Going through crystals that contain tungsten to match a mean nearest-neighbour distance

Which of 12 crystals that contain tungsten has a mean nearest-neighbour distance of 2.837 Å, within 0.040 Å? To find out, we run CHGNet 0.3.0 calculations in the chgnet package, one candidate per run. For every candidate, we already know the mean atomic mass, listed here:

```
candidate,structure,mean atomic mass (u)
NbW,CsCl type,138
ZrHfW2P4,Pmm2,95
WMo,CsCl type,140
TiWO5,I4mm,45
WSnO5,Pmn2_1,55
IrWO4,I4_1md,73
VWO5,I4mm,45
ZrWN2,R-3m,76
ZrWO5,I4mm,51
TiWO5,Pmn2_1,45
TaCo6W,P4/mmm,90
WSi2,P6_222,80
```

So for crystals that contain tungsten, earlier results say the mean atomic mass and the mean nearest-neighbour distance mostly rise together. A higher mean atomic mass tends to mean a larger mean nearest-neighbour distance, and we pick on that basis.

1. The search opens with WSnO5, with a mean nearest-neighbour distance of 1.915 Å.
2. This undershoots. The search turns to NbW, whose mean atomic mass is higher at 138 u. The result is 2.816 Å.

That matches 2.837 Å, so the search ends here after two runs.